At which biaxial strain in its plane does the maximum zone-centre phonon frequency without LO shift of NbSe2 (single layer) reach 271.00 cm⁻¹, within 0.70 cm⁻¹? We answer this with PBE calculations in Quantum ESPRESSO. We can run calculations only at 0, +0.5, +1 and +2 %.

The first run, at 0 %, gives 285.25 cm⁻¹. An extreme setting gives the first value, and that value is too high. The search therefore continues on the one remaining side with +1 %, which returns 278.54 cm⁻¹. A straight line through the two latest results meets the target near +2.12 %, so the next run uses +2 % and returns 271.30 cm⁻¹. This value falls within the tolerance, and the search concludes.